Which of the films that contain antimony has the wanted minimum direct gap

The task is to find which of 11 films that contain antimony has a minimum direct gap of 1.7 eV, within 0.1 eV. The minimum direct gap is calculated for one candidate at a time with r2SCAN in the unnamed code.

We start from the mean nearest-neighbour distance of the candidates, taken from earlier calculations and collected in the table below.

| candidate | crystal structure | film | mean nearest-neighbour distance (Å) |
|---|---|---|---|
| Al4Sb3As(11-20) | R3m | 10.7 Å | 2.57 |
| SrCaSb(100) | I4/mmm | 9.7 Å | 3.24 |
| Al2Ga3SbP4(11-20) | R3m | 3.9 Å | 2.32 |
| AlGa2InSb4(11-20) | R3m | 6.6 Å | 2.67 |
| Mg2SbN3(100) | Cmc2_1 | 5.1 Å | 1.99 |
| Al2SbP(11-20) | P3m1 | 18.4 Å | 2.43 |
| Ga2InB2Sb5(11-20) | R3m | 4.1 Å | 2.38 |
| Al4GaSb5(11-20) | R3m | 6.5 Å | 2.66 |
| In2SbAs(110) | I-42d | 8.9 Å | 2.68 |
| GaInSb2(100) | Pmn2_1 | 6.7 Å | 2.70 |
| GaCdSbSe(11-20) | R3m | 10.8 Å | 2.54 |

For films that contain antimony, earlier results suggest that the minimum direct gap is mostly smaller when the mean nearest-neighbour distance is larger. The choice of candidates follows this trend.

First up is AlGa2InSb4(11-20), with a result of 0.6 eV. Too low, so we choose a smaller mean nearest-neighbour distance. The next candidate is Mg2SbN3(100) (1.99 Å), which gives 1.7 eV. Since this matches 1.7 eV within the tolerance, the search ends with this crystal.